This entry records the search for the biaxial strain in the (001) plane at which the minimum direct gap of Mg2ZnO3 (Immm) reaches 3.5 eV, within 0.1 eV. Each run is a PBEsol calculation performed in SIESTA. Calculations are available only at the following settings: 0, +1.5, +3 and +4.5 %.

The initial setting is +1.5 %, and the corresponding result is 3.2 eV.

The value is too low, and one run alone does not indicate how the setting should change. A second calculation at +3 % yields 3.0 eV.

A linear estimate based on the last two results places the target near -0.7 %. The closest setting that can be used is 0 %, and it yields 3.5 eV.

The deviation from the target is within the tolerance, and the search stops here.